## Screening crystals that contain indium by formation energy

Which of 8 crystals that contain indium had a formation energy of 0.1713 eV/atom, within 0.0400 eV/atom? We calculated one candidate after another with PBE in GPAW. The known mean atomic mass of all candidates is given below.

| candidate | structure | mean atomic mass (u) |
|---|---|---|
| Sc3GaIn2N6 | P3m1 | 43 |
| InTlBi2 | P3m1 | 184 |
| GaIn2AsP2 | P3m1 | 73 |
| InBiSeO2 | I4mm | 87 |
| In2TeS | Cm | 97 |
| HfInFe2Sb | I4mm | 105 |
| Mn6GaInC2 | P4/mmm | 54 |
| Zr3Ti3In2C2 | P-4m2 | 67 |

Earlier results for crystals that contain indium showed that those with a higher mean atomic mass mostly had a higher formation energy, and this guided the choice. The search began with Zr3Ti3In2C2, at -0.5568 eV/atom. To bring the value up, we picked HfInFe2Sb, with a higher mean atomic mass of 105 u, and obtained 0.1663 eV/atom. This was the crystal the search had been looking for, found after two runs.